Which of the 15 films with (101) faces reaches a minimum direct gap of 4.130 eV, within 0.100 eV? To answer this, PBEsol calculations in Quantum ESPRESSO are run for one candidate at a time. The table below lists the mean nearest-neighbour distance for each candidate, taken from earlier calculations.

<table>
<tr><th>candidate</th><th>crystal structure</th><th>film</th><th>mean nearest-neighbour distance (Å)</th></tr>
<tr><td>InTe(101)</td><td>I4/mcm</td><td>5.4 Å</td><td>2.8802</td></tr>
<tr><td>ScAlN2(101)</td><td>I4_1/amd</td><td>7.7 Å</td><td>1.9713</td></tr>
<tr><td>Hf2N2O(101)</td><td>I4/mmm</td><td>3.7 Å</td><td>1.9829</td></tr>
<tr><td>ZrO2(101)</td><td>P4_2/nmc</td><td>8.8 Å</td><td>2.0696</td></tr>
<tr><td>SrCu2S2(101)</td><td>I4/mmm</td><td>10.7 Å</td><td>2.4253</td></tr>
<tr><td>Bi2SO2(101)</td><td>I4/mmm</td><td>3.6 Å</td><td>2.2641</td></tr>
<tr><td>HfO2(101)</td><td>P4_2/nmc</td><td>11.7 Å</td><td>2.0749</td></tr>
<tr><td>Cu2HgI4(101)</td><td>I-42m</td><td>5.4 Å</td><td>2.5297</td></tr>
<tr><td>CaWO4(101)</td><td>I4_1/a</td><td>14.2 Å</td><td>1.8880</td></tr>
<tr><td>LiMgN(101)</td><td>–</td><td>12 Å, Li at the surface</td><td>2.0856</td></tr>
<tr><td>In2CdSe4(101)</td><td>I-42m</td><td>15.5 Å</td><td>2.5647</td></tr>
<tr><td>SnO2(101)</td><td>rutile</td><td>8.0 Å</td><td>2.0330</td></tr>
<tr><td>Li3Mg4CuN4(101)</td><td>–</td><td>12 Å, Cu at the surface</td><td>1.9910</td></tr>
<tr><td>Zr4HfO10(101)</td><td>I4/m</td><td>8.5 Å</td><td>2.0275</td></tr>
<tr><td>Sc2BiBrO4(101)</td><td>P4/mmm</td><td>7.2 Å</td><td>2.0887</td></tr>
</table>

Earlier results for films with (101) faces show that those with a larger mean nearest-neighbour distance mostly have a smaller minimum direct gap, and this guides the choice. For Bi2SO2(101), the first candidate, the minimum direct gap comes out as 2.218 eV. The value lies below the target, so the search turns to a smaller mean nearest-neighbour distance and takes CaWO4(101), at 1.8880 Å. This gives 4.105 eV. That value lies close enough to 4.130 eV, and this crystal ends the search after two runs.